Let us ask at what biaxial strain in the (001) plane the density of NiSi (Pmmn) equals 6.03 g/cm³, allowing a tolerance of 0.01 g/cm³. The answer comes from calculations with PBE, made in VASP. For this question the available settings are -0.75, 0, +0.75 and +1.5 %, and the answer must be drawn from among them.

The search starts at 0 %, where the calculation gives 6.16 g/cm³. It helps here to recall that stretching a crystal usually lowers its density. The value obtained so far is too high, so the next run uses +0.75 %, on the side this indicates, and yields 6.09 g/cm³.

The last two runs, joined by a straight line, point to roughly +1.39 %. At +1.5 %, the nearest available setting, the result is 6.03 g/cm³. The target of 6.03 g/cm³ is thus met within the tolerance, and the search ends.